For BaSrHfTiO6 (Cm), I want to know at which strain along [001] under uniaxial stress the uniaxial stress equals −5.412 GPa to within 0.500 GPa. I run VASP with r2SCAN at a series of settings to find out. I can only run calculations at the following settings: -2, -1, +1 and +2 %.

At −1 % I get −2.775 GPa. The value so far was too high. Since more stretching needs more tensile stress, I moved to −2 %, on the side this points to, and obtained −5.647 GPa. This meets the target within the tolerance, so I concluded the search after two runs.